**Finding the share of Nb replaced by V that gives NbFeSb (half-Heusler) the wanted entropy at 298 K**

This part concerns NbFeSb (half-Heusler). Using PBEsol calculations in VASP 6.6.1, I search for the share of Nb replaced by V at which its entropy at 298 K is 27.3 J/(K·mol of atoms), give or take 0.1 J/(K·mol of atoms). I have set up calculations at 0, 25, 50, 75 and 100 % only. Settings between these values are not possible.

At 25 % I get 27.6 J/(K·mol of atoms). The result lies above the target. To find out which way to go, I added a run at 50 %, with a result of 27.5 J/(K·mol of atoms). Drawing a straight line through the last two results, I estimate the target at roughly 100 %. I ran the closest available setting, 100 %, and got 26.9 J/(K·mol of atoms). On a linear estimate through the last two runs, the target lies at about 67 %. I used 75 %, the nearest available, and obtained 27.2 J/(K·mol of atoms). This meets the target within the tolerance, so I concluded the search after four runs.